**Finding the pressure that sets the density of Al2GaInO6 (R3)**

At which pressure does the density of Al2GaInO6 (R3) reach 5.73 g/cm³, within 0.01 g/cm³? Calculations with PBEsol in Quantum ESPRESSO answer this. Only the values 0, 2, 4 and 6 GPa can be sampled in the calculations.

A first run at 6 GPa yields 5.83 g/cm³. The last value was too high. It is known that pressure raises the density. This points to 4 GPa as the next setting. The run gave 5.78 g/cm³. A straight line through the last two runs reaches the target at about 2.0 GPa. The nearest available setting is 2 GPa, which gives 5.73 g/cm³. The value is within the tolerance. No further runs are needed. The search took three runs.